Among 16 crystals that contain tin, the aim is to find a crystal with a volume per atom of 26.120 Å³, within 0.600 Å³. The calculations use PET-MAD-S 1.6+D3(BJ) in UPET and treat one candidate at a time. The table below gives the known mean atomic mass of each candidate.

```
candidate     structure  mean atomic mass (u)
Si4SnC5             R3m                  29.1
Ge3SnO8            Cmmm                  38.7
Sn3Se2S4           P3m1                  71.4
TiSnSe3S           P3m1                  72.6
TiSn2Se2S4        P-3m1                  63.5
Na2MoSnO6           R-3                  35.7
RuSn2            rutile                 112.8
CdSnO3              R32                  55.8
Sn2AsP              R3m                  85.8
Si3GeSn2N8           Pm                  36.2
Ba2SnPbF8          P4mm                  62.7
Ge3Sn             P-6m2                  84.1
SnO2              I-42d                  50.2
HfCd2Cu4SnS8       Amm2                  64.5
Sn2SeS3            P3m1                  68.8
Mg2GeSnN4            Pc                  37.0
```

For crystals that contain tin, earlier results indicate that the mean atomic mass and the volume per atom tend to rise together: a higher mean atomic mass mostly means a larger volume per atom. The choice of candidates follows this.

The search starts with SnO2, which gives a volume per atom of 20.905 Å³. The result lies below the target. The next candidate therefore has a higher mean atomic mass: Sn2SeS3, at 68.8 u, which gives 23.778 Å³. The last two results, joined by a straight line, point to a mean atomic mass of about 84.0 u. Running Ge3Sn (84.1 u), the nearest remaining, gives 25.732 Å³. This matches the target of 26.120 Å³, so the search stops with this crystal.